At what biaxial strain in the (0001) plane does the band gap of Si6SnC7 (R3m) reach 0.669 eV, to within 0.020 eV? We answer this with calculations using PBEsol in VASP. Only the settings 0, +1, +2 and +3 % are open to calculation, and no values in between can be tried.

The first run, at 0 %, gives 0.547 eV. An extreme setting was used first, and it produced a value below what we want. The search can only go one way from there. The next run, with +1 %, gives 0.665 eV. This result lies within the tolerance, which completes the search.